Which pressure gives BaSrZrHfO6 (P2/m) a change in volume per atom of −3.32 %, to within 0.20 %? This is determined by calculations with r2SCAN in VASP. The choice of setting is restricted to 2, 4, 6 and 8 GPa.

At 8 GPa, the result is −4.38 %. Because the first run sat at the edge of the range and its value was too low, the search can only move in one direction. 4 GPa is next and yields −2.30 %. A linear estimate from the last two runs puts the target near 6.0 GPa. The next run is at 6 GPa, the closest setting available, and gives −3.37 %. This is within the tolerance, and the search ends after three runs.